The aim is a crystal with a formation energy of -1.45 eV/atom, within 0.05 eV/atom, chosen from 8 crystals that contain aluminium. Candidates are calculated one by one with PBE in Quantum ESPRESSO. For each candidate the mean nearest-neighbour distance is already available from earlier calculations. I list them here.

| candidate | structure | mean nearest-neighbour distance (Å) |
|---|---|---|
| AlInCu2O4 | P2/m | 1.9066 |
| AlB3N4 | P-43m | 1.6461 |
| Al2SbP | P-4m2 | 2.4930 |
| LiAlTe2 | R-3m | 2.8710 |
| AlGa3As2P2 | Amm2 | 2.4172 |
| AlGa4SbAs4 | Imm2 | 2.5150 |
| LaScAlBiO6 | R3 | 2.0532 |
| Al3GaAs2P2 | Pmm2 | 2.4176 |

Among crystals that contain aluminium, a larger mean nearest-neighbour distance has mostly gone with a higher formation energy in earlier results, so I let that steer the search.

Starting with LaScAlBiO6, I get -2.64 eV/atom. The result is too low. The next candidate should have a larger mean nearest-neighbour distance, so I take AlGa4SbAs4, with 2.5150 Å, and obtain -0.32 eV/atom. Drawing a straight line through the two latest points, I expect the target at a mean nearest-neighbour distance of about 2.2901 Å. I take AlGa3As2P2, at 2.4172 Å, the nearest one left, and obtain -0.42 eV/atom. After three runs, I have to stop the search here. From the results so far and the rule that guided it, the crystal I want should have a mean nearest-neighbour distance between 2.0532 Å and 2.4172 Å, but none of the candidates I have not yet tried falls in that range. The closest I came was AlGa3As2P2, with -0.42 eV/atom.